# Biaxial strain in the (100) plane as a control on the maximum zone-centre phonon frequency without LO shift of GaInSbP (Pmm2)

Calculations with PBE in VASP 6.6.1 are used to determine the biaxial strain in the (100) plane at which GaInSbP (Pmm2) has a maximum zone-centre phonon frequency without LO shift of 297 cm⁻¹, to within 1 cm⁻¹. No settings other than -2.4, -1.2, 0, +1.2 and +2.4 % were considered in the runs.

Starting at -2.4 %, the result is 300 cm⁻¹.

Starting from an end setting, the search obtained a value above the target, so only settings on the opposite side remain under consideration. Of these, -1.2 % is taken next and gives 295 cm⁻¹. The search ends without a suitable setting. The target, 297 cm⁻¹, falls between the results for -2.4 % and -1.2 %, two adjacent settings, and neither lies within the tolerance. The nearer result is that of -1.2 %, at 295 cm⁻¹. Interpolating linearly between them suggests the target would be reached near -1.7 %.